Calculations with PBE in VASP 6.6.1 are used to find the share of In replaced by Ga that brings the density of InSb (zinc blende) to 5.293 g/cm³, within 0.004 g/cm³. Calculations can be done at 0, 25, 50, 75 and 100 % and at no other setting.

At 25 %, the first run gives 5.368 g/cm³. This is too high, and one run does not show which way to go, so a second run is made at 0 %. It gives 5.374 g/cm³. Since the last step moved away from the target, the next run is at 50 %, on the opposite side, and yields 5.351 g/cm³. Since the last step fell short, the next run goes further, to 100 %, and gives 5.291 g/cm³. The result lies close enough to 5.293 g/cm³, so the search stops after four runs. Between the runs, an interpolation gives about 98.3 % as the setting for exactly 5.293 g/cm³.